We want to find the pressure that brings the volume per atom of WMoTe2Se2 (P3m1) to 20.806 Å³, with a tolerance of 0.070 Å³, using LDA calculations in GPAW. We are restricted to the settings 0, 1.5, 3 and 4.5 GPa, and no other runs can be performed.

A first calculation at 0 GPa yields 21.439 Å³. So far the value is too high. Since pressure lowers the volume per atom, the next setting should lie on the side that corrects this, and we therefore try 1.5 GPa, which gives 20.831 Å³. That is close enough to 20.806 Å³ to meet the tolerance, and the search is therefore finished.